**Which of the crystals of space group Imm2 has the volume per atom I want?**

Using PBE in CP2K, I searched 13 crystals of space group Imm2 for a volume per atom of 28.993 Å³, within 0.800 Å³, one calculation at a time. For every candidate, the mean atomic mass is already known:

```
candidate    mean atomic mass (u)
Ga2BSb2As                   78.12
HfSi2GeO8                   36.27
HfSi2SnO8                   40.11
ScGaInN3                    45.25
GeSn3Pb2                   140.53
VMo3Si4Ge4                  61.80
In3SbAsP                    95.35
LiNbSe3                     67.35
Ti2Mo2CN3                   42.71
SiGe9                       68.18
AlW2Mo                     122.65
Na2BiSbSeS3                 68.98
ZrHfNb2WN5                  70.94
```

Earlier results offer a useful hint for crystals of space group Imm2. Those with a higher mean atomic mass mostly also have a larger volume per atom, so I chose with that in mind.

1. The search opens with HfSi2GeO8, whose volume per atom turns out to be 9.705 Å³.
2. Falling short of the target, I turned to a crystal with a higher mean atomic mass, In3SbAsP at 95.35 u. It gives 30.974 Å³.
3. By a straight line through the last two points, the target should lie at a mean atomic mass near 89.85 u. I chose Ga2BSb2As (78.12 u) and got 23.874 Å³.

The window I ended up with runs from 78.12 u to 95.35 u. That is where the mean atomic mass of the crystal I wanted ought to fall, given the rule I followed and the numbers from three runs. But none of the candidates I had yet to try has a mean atomic mass inside it. The closest was In3SbAsP, at 30.974 Å³.